**Which of the films with (100) faces that contain nickel has the wanted surface energy**

Which of these 9 films with (100) faces that contain nickel comes to a surface energy of 2.394 J/m², within 0.060 J/m²? Each is calculated in turn with PET-MAD-S 1.6 using UPET.

Previous calculations supply the following values of mean nearest-neighbour distance:

| candidate | crystal structure | film | mean nearest-neighbour distance (Å) |
|---|---|---|---|
| LuNi2B2C(100) | I4/mmm | 5.1 Å | 1.816 |
| KNi2Se2(100) | I4/mmm | 7.8 Å | 2.531 |
| NbNi2Ge(100) | Pmmn | 6.0 Å | 2.428 |
| YNi2B2C(100) | I4/mmm | 7.0 Å | 1.830 |
| TiNiSi2(100) | Pmn2_1 | 3.8 Å | 2.334 |
| NiPtGe(100) | Pmmn | 9.8 Å | 2.350 |
| Co2NiSi6(100) | I4/mmm | 7.5 Å | 2.279 |
| NbNi3(100) | Pmmn | 4.2 Å | 2.436 |
| La2InNi2(100) | P4/mbm | 3.8 Å | 2.516 |

Within films with (100) faces that contain nickel, earlier results link a larger mean nearest-neighbour distance to a lower surface energy in most cases. This points the search to the next candidate.

The first candidate is NbNi2Ge(100), with a surface energy of 2.169 J/m².

This is too low, so a crystal with a smaller mean nearest-neighbour distance is next: TiNiSi2(100), with 2.334 Å. It gives 1.585 J/m².

The result for TiNiSi2(100) moved away from the target, against the rule of thumb. So the mean nearest-neighbour distance is not all that counts, and the search continues. To raise the result, we choose LuNi2B2C(100), whose mean nearest-neighbour distance of 1.816 Å is smaller. The calculation gives 2.442 J/m².

This result lies within the tolerance, which identifies the crystal being searched for.